**Finding the pressure that gives Au2Bi (P6_3/mmc) a chosen lattice parameter a**

For Au2Bi (P6_3/mmc), I searched for the pressure that gives a lattice parameter a of 5.1003 Å within 0.0010 Å, using calculations with PBE+D3 in CP2K 2026.2. Only 0, 0.5, 1 and 1.5 GPa could be used as settings in my runs.

At 0 GPa, where I began, the value came out as 5.1211 Å. Because pressure usually shortens the lattice parameters, and my value was too high, I tried 0.5 GPa next and obtained 5.1109 Å. Using the last two runs for a linear estimate, I expected the target at roughly 1.02 GPa. At 1 GPa, the closest setting I had, the result was 5.1009 Å. The result is within the tolerance, which ended the search after three runs.